**Finding the share of Ge replaced by Sb that gives SiGe2 (I-4m2) a target lattice parameter c**

At which share of Ge replaced by Sb does the lattice parameter c of SiGe2 (I-4m2) reach 16.998 Å, within 0.020 Å? I answer this with CHGNet 0.3.0 calculations in the chgnet package. I could only run the calculations at 0, 5, 12.5 and 25 %.

My first run is at 5 % and yields 17.104 Å. Too high so far. Since a single run does not fix the direction, I run at 0 % as well and get 16.995 Å. This falls within the tolerance, so I ended the search. Between the runs, interpolation gives about 0.14 % for exactly 16.998 Å.